MgAu2F12 (P-4m2): finding the pressure that gives the wanted change in volume per atom

At what pressure does the change in volume per atom of MgAu2F12 (P-4m2) reach −6.1 %, within 0.2 %? We answer this with r2SCAN+D3(BJ) calculations in VASP. Keep the available settings in mind. They are 0.5, 1, 1.5 and 2 GPa, and nothing in between.

The first run, at 0.5 GPa, gives −2.0 %. The first run sat at one end of the settings, and the value was too high. There is nowhere to go but the other way. So the next run uses 1.5 GPa, which gives −4.9 %. Draw a straight line through the last two results. It hits the target near 1.91 GPa. We run at 2 GPa, the closest setting we have, and get −6.1 %. This is close enough to the target of −6.1 %, and we stop after three runs.